Task: find the biaxial strain in the (10-10) plane at which the volume per atom of Ga2BAs3 (P3m1) reaches 20.6 Å³, within 0.1 Å³. Each run calculates the volume per atom with PBE in GPAW. Runs are possible only at 0, +1.2, +2.4 and +3.6 %.

A first run at +3.6 % yields 21.7 Å³.
With the value too high, the search moves toward +2.4 % because stretching a crystal usually gives it more volume. That run gives 21.3 Å³.
Drawing a straight line through the last two runs puts the target at about +0.3 %. The run at 0 %, nearest to it, gives 20.6 Å³.
This is within the tolerance, so the search ends.

The following table gives every run in order of execution.

| strain (%) | volume per atom (Å³) |
|---|---|
| 3.6 | 21.7 |
| 2.4 | 21.3 |
| 0 | 20.6 |